### FeCo (CsCl type): setting density by strain along [111] under uniaxial stress

Target for FeCo (CsCl type): density of 8.71 g/cm³, tolerance 0.01 g/cm³. The setting varied is strain along [111] under uniaxial stress. Calculations use PBEsol in VASP. Runs are possible only at -2, -1, 0, +1 and +2 %.

The starting run, at −2 %, yields 8.81 g/cm³.
As stretching a crystal usually lowers its density, a value that is too high calls for a step toward 0 %. That run gives 8.71 g/cm³.
That meets the target of 8.71 g/cm³ within tolerance. Search closed after two runs.